Using MACE at the MACE-MPA-0 level, I search 9 crystals of space group P3m1 for a mean nearest-neighbour distance of 1.9778 Å, with a tolerance of 0.0200 Å, calculating one candidate at a time. Each candidate's mean atomic mass is known in advance, as listed in the following table.

| candidate | mean atomic mass (u) |
|---|---|
| CoNiCu3Pt | 83.9 |
| YAlP2 | 44.5 |
| InAuSb2 | 138.8 |
| AlBAs2 | 46.9 |
| CoCuRu | 74.5 |
| ZnCuO2 | 40.2 |
| SrLiLaHf3O9 | 60.9 |
| Cd3SnSe2S2 | 84.8 |
| Nb3VSiC3 | 49.2 |

I guide the selection by a trend seen in earlier results for crystals of space group P3m1: a higher mean atomic mass mostly comes with a larger mean nearest-neighbour distance.

1. I begin with AlBAs2 and find a mean nearest-neighbour distance of 2.2079 Å.
2. Since the value is too high, the next candidate should have a lower mean atomic mass. I take ZnCuO2 (40.2 u), which yields 1.9749 Å.

I find the target of 1.9778 Å met by ZnCuO2, with 1.9749 Å, after two runs.